# Choice of the share of Ga replaced by Al for a wanted volume per atom in Ga8As7P (Cm)

For Ga8As7P (Cm), a volume per atom of 23.252 Å³ is wanted, within 0.008 Å³. The share of Ga replaced by Al that gives it is found from PBE calculations in VASP. Available settings: 0, 25, 62.5, 75 and 100 %. No other settings can be run.

The first run is made at 25 %. It gives 23.313 Å³. The value is too high. Which way to go cannot be told from one run. A second run at 0 % gives 23.350 Å³. From a linear estimate, the target is expected near 66 %. So 62.5 % is used, as the closest setting. The result is 23.254 Å³. This is within the tolerance, and the search ends.